### Finding the right strain along [001] under uniaxial stress for a target effective hole mass in BeBrCl (Pbam)

For BeBrCl (Pbam), I searched for the strain along [001] under uniaxial stress that sets its effective hole mass to 2.24 mₑ, within 0.01 mₑ, using LDA in GPAW with local orbitals. All structures were first relaxed with PBE+D3(BJ), and the calculations start from those. Only the following settings could be computed: -3, -2, -1 and 0 %.

At 0 %, the result is 2.15 mₑ. Because I had started at an extreme setting and fallen short, there was only one direction left to go. I moved to −1 % and obtained 2.24 mₑ. This falls within the tolerance, and I stopped there.